The target is an in-plane stress of -6.742 GPa for ZnAl2SnO6 (P-3m1), with a tolerance of 0.600 GPa. The setting varied is biaxial strain in the (0001) plane, and each point is calculated with SevenNet-l3i5+D3(BJ) in SevenNet. No settings other than -2, -1, +1 and +2 % can be run.

The search begins at +2 %, with a result of 4.993 GPa. The search moves to -1 %, because the value is too high and more stretching needs more tensile stress. The result there is -3.129 GPa. By a linear estimate, the target lies at about -2.3 %. The next run uses -2 %, the nearest available, and gives -6.587 GPa. This is within the tolerance, so the search ends after three runs.